Search among 10 crystals of four elements for a volume per atom of 30.9 Å³ within 0.5 Å³, calculating one candidate at a time with revTPSS in VASP.

Mean atomic mass, already known, for each candidate:

| candidate | mean atomic mass (u) |
|---|---|
| TiPbSeO2 (Pmm2) | 73.2 |
| MgCdSnO3 (Pmm2) | 50.6 |
| ZrHfTi2O8 (I-4) | 41.1 |
| BaHfAl2O6 (I-42m) | 46.6 |
| Li2BiSbS4 (Pmma) | 59.1 |
| GeSnSeS (P3m1) | 75.6 |
| Y2GaInS6 (P-6m2) | 55.5 |
| TiTaAl9Ni (Fmm2) | 44.2 |
| Al2GaBN4 (I-42m) | 23.8 |
| In4BiSbP2 (Pmm2) | 106.5 |

Earlier results for crystals of four elements show that those with a higher mean atomic mass mostly have a larger volume per atom. This guides the choice. Beginning with BaHfAl2O6, the result is 10.7 Å³. That is too low, so the next candidate has a higher mean atomic mass: In4BiSbP2, with 106.5 u. It gives 31.0 Å³. This is the crystal sought, found after two runs.